Using VASP and PBEsol, the ionisation energy of 12 films with (100) faces is calculated candidate by candidate until one reaches 7.607 eV within 0.100 eV.

Here are the candidates together with their band gap, taken from earlier calculations.

```
candidate        crystal structure                    film  band gap (eV)
Sc3Ga2N5(100)                 C2/m                   9.0 Å           0.88
Zn3SeS2(100)                  Imm2                   5.8 Å           2.17
Si2Ge2SnC(100)                Imm2                   3.8 Å           0.80
BaSrH2Cl2(100)                   –  9 Å, Sr at the surface           3.85
AlGa2As3(100)                 Imm2                  10.1 Å           0.69
HfWO4(100)                    P2_1                   9.8 Å           0.31
Cs2SnBrCl5(100)               I4mm                   3.7 Å           2.82
TiO2(100)                   P2_1/c                   9.4 Å           2.32
Al2InAs3(100)                I-4m2                   4.1 Å           1.58
HfO2(100)                        –  12 Å, O at the surface           3.97
AlGa2SbAs2(100)               Imm2                   4.1 Å           0.98
Ga2In3P5(100)                   C2                  18.0 Å           1.12
```

To guide the choice, we use a trend from earlier results for films with (100) faces: those with a larger band gap mostly have a higher ionisation energy. A first calculation on Al2InAs3(100) returns 5.336 eV. Too low, then. Next is HfO2(100), whose band gap of 3.97 eV is larger, and it yields 7.697 eV. Here we have found the crystal in question, and no further run is needed.